# Screening of crystals of space group Cmmm for a prescribed formation energy

Which of 15 crystals of space group Cmmm has a formation energy of -1.36 eV/atom, within 0.10 eV/atom? Candidates are calculated one after another with PBEsol in VASP. The table below lists the mean nearest-neighbour distance of every candidate, as obtained in earlier calculations.

```
candidate    mean nearest-neighbour distance (Å)
ScInN2                                     2.254
CuPd3                                      2.679
MnPd5                                      2.707
Zr3TiN4                                    2.215
Ca3ZrSn2O9                                 2.128
SrLi2TaNbO7                                2.028
Ta2O5                                      1.936
Ta2NbRuO8                                  2.002
NbBiSe4                                    2.601
CaHgF4                                     2.257
TaW3                                       2.728
ZrNb7N8                                    2.179
TiW                                        2.713
Ti2SiO                                     2.138
CaMgScGe2                                  2.736
```

Among crystals of space group Cmmm, a larger mean nearest-neighbour distance has mostly been found together with a higher formation energy in earlier calculations, and the search is guided accordingly.

For ScInN2, the first candidate, the formation energy comes out as -0.93 eV/atom. Since the value is too high, Ti2SiO is calculated next for its smaller mean nearest-neighbour distance of 2.138 Å. The result is -1.32 eV/atom. The search among the crystals ends here, since this one fulfils the condition.